Screening crystals that contain arsenic for a target volume per atom

Goal: one of 12 crystals that contain arsenic with a volume per atom of 13.668 Å³, within 0.600 Å³. Candidates are calculated singly with SevenNet-l3i5 in SevenNet.

The mean atomic mass of all candidates is known beforehand. It is given in the following table.

| candidate | structure | mean atomic mass (u) |
|---|---|---|
| CoAs | Pnma | 66.9 |
| AlIn4As4P | Cm | 81.7 |
| ZnSiAs2 | I-42d | 60.8 |
| Zn2Ni2AsP | P4mm | 59.0 |
| In3As2P | P3m1 | 87.5 |
| AlIn5Sb2As4 | C222 | 95.4 |
| AlGaIn2As4 | P-42m | 78.3 |
| Al5Sb4As | R3m | 69.7 |
| SrHg2As2 | P-3m1 | 127.7 |
| ZnHgAsBr | P3m1 | 105.2 |
| Cu5As | R32 | 65.4 |
| Cu4BiAs3S4 | Pm | 68.0 |

For crystals that contain arsenic, earlier results link a higher mean atomic mass to a larger volume per atom in most cases. I pick candidates with this in mind.

My first run is for ZnHgAsBr, and the result is 28.898 Å³.

The result is above the target. Next is Zn2Ni2AsP, with a lower mean atomic mass of 59.0 u, which gives 13.621 Å³.

The result lies within the tolerance, so this crystal is the one sought.